## Determination of the thickness of a film with (100) faces at which LiSiNO (Pca2_1) attains a prescribed surface energy

The thickness of a film with (100) faces at which the surface energy of LiSiNO (Pca2_1) attains 1.487 J/m², to within 0.010 J/m², is to be determined. For this purpose, calculations are carried out with PBEsol using VASP. The settings open to calculation are restricted to 5.2, 7.8, 10.4 and 13 Å.

A value of 1.687 J/m² results from the first run, at 13 Å. A value that is too high was obtained in the first run, which used the end point of the range of settings. The remaining settings all lie on one side of it, and 7.8 Å is taken next. It gives 1.674 J/m². Although the value moved towards the target, it did not reach it. The setting is therefore taken further, to 5.2 Å, which gives 1.481 J/m². This is within the tolerance, and the search ends.